**Crystals that contain titanium screened by maximum zone-centre phonon frequency without LO shift**

Task: among 11 crystals that contain titanium, find one whose maximum zone-centre phonon frequency without LO shift is 511.8 cm⁻¹, within 10.0 cm⁻¹. The maximum zone-centre phonon frequency without LO shift comes from GFN1-xTB calculations in tblite, done one at a time.

Earlier calculations give the volume per atom for each candidate, as listed below.

```
candidate  structure  volume per atom (Å³)
ZrTi3Se8        C222                22.851
ZrTi3Se8       P-4m2                22.974
Ti3SiC4        P-43m                11.603
HfTi4N5         R-3m                 9.369
Ti2O3           R-3c                 9.470
Ti2VC3          Immm                 9.212
HfTi3Se8          Cm                23.316
HfTi3S8        P-4m2                17.834
Ti3MoCN3        Amm2                 9.353
TiMo3Se8        Pmm2                20.075
Ti3VC4        I4/mmm                 9.288
```

Earlier results for crystals that contain titanium show that those with a larger volume per atom mostly have a lower maximum zone-centre phonon frequency without LO shift. This guides the choice of the next candidate. The search starts with TiMo3Se8, which gives 285.4 cm⁻¹. Too low. The search moves to a smaller volume per atom and takes Ti2O3 (9.470 Å³). Its result is 507.9 cm⁻¹. That matches the target of 511.8 cm⁻¹, so this is the crystal sought. The search stops here.